# Setting share of Ag replaced by Cu for a target lattice parameter b in InAgS2 (Ama2)

The question is at which share of Ag replaced by Cu the lattice parameter b of InAgS2 (Ama2) reaches 7.9477 Å, within 0.0200 Å. Calculations with PBEsol in CP2K answer it. Only the settings 0, 25, 50, 75 and 100 % are available for runs.

Run one is at 0 %. It gives 8.1945 Å.

The first setting tried was the outermost one available. The value it produced was too high. Only one direction is left open. The next run uses 50 % and returns 7.9381 Å.

This value counts as a match for the target of 7.9477 Å. The search ends here.